# Na2BrCl (P4/mmm): setting the band gap with the thickness of a film with (110) faces

Using PBE+D3 in CP2K, we look for the thickness of a film with (110) faces that brings the band gap of Na2BrCl (P4/mmm) to 4.666 eV, with a tolerance of 0.005 eV. For the geometry, we relied on structures that had already been relaxed with PBEsol. The available settings are limited to 5.8, 8.7, 11.5 and 14.4 Å.

We start at 5.8 Å and get 4.752 eV.

The first run already used a setting at one end of the range, and its result came out too high. That leaves only the settings on one side, so the next run uses 11.5 Å, which gives 4.663 eV.

The result falls within the tolerance, so the search is finished after two runs.